## Screening crystals of space group R-3m by volume per atom

To find which of 9 crystals of space group R-3m reaches a volume per atom of 9.306 Å³ (within 0.700 Å³), I ran PBE in the unnamed code on one candidate after another. Here are the candidates with their known mean atomic mass:

| candidate | mean atomic mass (u) |
|---|---|
| ScBN2 | 21 |
| Ni2Cu3 | 62 |
| CuPdSi4 | 47 |
| MgGa2As2 | 63 |
| Mg6ZnO7 | 23 |
| Cd6As3P | 93 |
| TiSn3S8 | 55 |
| Pb2SeS | 131 |
| Mn3SnAs | 72 |

For crystals of space group R-3m, earlier results show that those with a higher mean atomic mass mostly have a larger volume per atom, so I used that to guide the choice. First I calculated Pb2SeS and got 28.550 Å³. This is too high, so a crystal with a lower mean atomic mass is next: CuPdSi4, with 47 u. It gives 15.739 Å³. Since the value is too high, the next choice is ScBN2, whose mean atomic mass is lower at 21 u. The result is 8.443 Å³. The straight line through the last two points hits the target around a mean atomic mass of 24 u. Mg6ZnO7 is closest among the rest, with 23 u, and gives 9.700 Å³. This crystal is the one I was searching for.